## Finding the pressure that gives GaAs (wurtzite) a target lattice parameter c

We want the lattice parameter c of GaAs (wurtzite) to come to 6.6030 Å, give or take 0.0090 Å, and we look for the pressure that does this. Each run is a GFN1-xTB calculation in tblite. Our choice is restricted to 0, 1.5, 3, 4.5 and 6 GPa, because these are the only settings at which a run can be done.

At 6 GPa, the starting point, the result is 6.5307 Å.

At this point the value is too low. Recall that pressure usually shortens the lattice parameters. Following this, we move to 4.5 GPa, which gives 6.5675 Å.

The linear estimate from the two latest results is about 3.1 GPa. The closest setting to that is 3 GPa, which gives 6.6091 Å.

This is close enough to 6.6030 Å, so the search is complete after three runs.

Here are the runs from this section once more, in the order in which they were done.

```
pressure (GPa)   c (Å)
6               6.5307
4.5             6.5675
3               6.6091
```